The task is to find, among 13 crystals that contain gold, a crystal with a mean nearest-neighbour distance of 3.20 Å, give or take 0.02 Å. Calculations with PBE, carried out in VASP, are made for one candidate after another. We already have the mean atomic mass for all candidates, and it is listed below.

```
candidate	mean atomic mass (u)
Ag4Au2BrCl5 (P3m1)	90
Ag3Au (Cu3Au type)	130
AgAuPb6 (R-3m)	194
Cs2AuF4 (I4/mmm)	77
GaAuTe2 (R3m)	130
Co5Ag6Au (P3m1)	95
Mg5Au (R32)	53
Cu2AgAuSn2 (I4mm)	112
FeAuPd6 (P4/mmm)	111
InAu2Sb (P4/mmm)	158
ZnAu2Sb2 (I4/mmm)	141
AlAuC2N4 (C2/m)	38
CuAgAu2Sn2 (Cmcm)	134
```

For crystals that contain gold, earlier results suggest that the mean atomic mass and the mean nearest-neighbour distance tend to rise together: a higher mean atomic mass mostly comes with a larger mean nearest-neighbour distance. This guides the choice of candidates.

Our first calculation is for FeAuPd6, and it returns a mean nearest-neighbour distance of 2.74 Å. The result falls short of the target. We therefore choose ZnAu2Sb2, with its higher mean atomic mass of 141 u, and the calculation gives 2.93 Å. From the last two points, a straight line reaches the target at a mean atomic mass of about 184 u. We therefore calculate AgAuPb6, whose mean atomic mass of 194 u is closest, and obtain 3.19 Å. With that, the search is over, since this crystal matches the target within the tolerance after three runs.